Determination of the biaxial strain in the (010) plane that gives RhRu (P2/m) a specified density

The search concerns RhRu (P2/m) and asks which biaxial strain in the (010) plane brings its density to 11.924 g/cm³, within 0.020 g/cm³. The answer is obtained from PBE calculations in Quantum ESPRESSO 7.5. Calculations are available only at 0, +0.75, +1.5 and +2.25 %.

Initially, a run is made at 0 %. It returns 12.172 g/cm³. The value obtained so far is too high. Since stretching a crystal usually lowers its density, the next setting is +1.5 %, which gives 11.922 g/cm³.

The result meets the target of 11.924 g/cm³ within the tolerance, so the search stops after two runs. Interpolated between the calculated points, exactly 11.924 g/cm³ would be attained at about +1.488 %.